**Selecting from crystals of space group P4/mmm that contain gold by elastic constant C13**

This section describes a search among 8 crystals of space group P4/mmm that contain gold for an elastic constant C13 of 35 GPa, within a tolerance of 5 GPa. Each candidate was calculated in turn with PET-OMat-S as implemented in UPET. From earlier calculations, the formation energy of each candidate is known. We list these values here.

| candidate | formation energy (eV/atom) |
|---|---|
| Cs2TlAuI6 | -0.89 |
| InCuAu2 | -0.09 |
| FeNiAu2 | 0.13 |
| GaAuRe2 | 0.49 |
| K2InAuI6 | -0.84 |
| Ni2AuSn | -0.11 |
| In4AuPd | -0.34 |
| K2FeAuH6 | -0.05 |

In earlier results for crystals of space group P4/mmm that contain gold, the formation energy and the elastic constant C13 mostly rise together, so that a higher formation energy goes with a higher elastic constant C13. We use this to pick candidates.

1. A first calculation for InCuAu2 gives 96 GPa.
2. Since the result is too high, we moved to a lower formation energy and calculated In4AuPd (-0.34 eV/atom), obtaining 43 GPa.
3. The value lies above the target. A crystal with a lower formation energy is therefore next: K2InAuI6, whose formation energy is -0.84 eV/atom. It gives 13 GPa.

We ended the search at this point. Both the values obtained so far and the rule used to pick candidates indicate that the wanted crystal should have a formation energy between -0.84 eV/atom and -0.34 eV/atom. No candidate left untried lies in this window. The nearest value came from In4AuPd (43 GPa).